### A crystal with a wanted formation energy among crystals that contain molybdenum

The task is to find, among 11 crystals that contain molybdenum, a crystal whose formation energy is -0.465 eV/atom within 0.020 eV/atom. Each candidate is computed in turn with PBE+D3(BJ) in VASP. Earlier calculations give the following values of volume per atom for the candidates.

| candidate | structure | volume per atom (Å³) |
|---|---|---|
| NbMoSe2S2 | R3m | 18.94 |
| WMo3Se8 | Pmm2 | 19.77 |
| TaMoSeS3 | P-6m2 | 18.67 |
| Mo4Te3Se3S2 | Pm | 20.90 |
| HfW2MoS8 | P-6m2 | 18.24 |
| TaMoSn2S8 | Pmm2 | 20.56 |
| HfMoTe4 | Pmn2_1 | 25.73 |
| TaWMoS6 | Cm | 17.58 |
| LiMo3S6 | P-3m1 | 15.87 |
| VMoSeS3 | P3m1 | 17.40 |
| ReMo3Se4S4 | Pm | 18.36 |

Among crystals that contain molybdenum, earlier results show that the formation energy is mostly higher where the volume per atom is larger. This rule guides the search. For TaMoSeS3, the first candidate, the result is -0.962 eV/atom. Too low, then. Next is HfMoTe4, whose volume per atom of 25.73 Å³ is larger, and it yields -0.411 eV/atom. To bring the value down, Mo4Te3Se3S2 is calculated (volume per atom 20.90 Å³, smaller): -0.476 eV/atom. Since this crystal meets the target, the search is complete after three runs.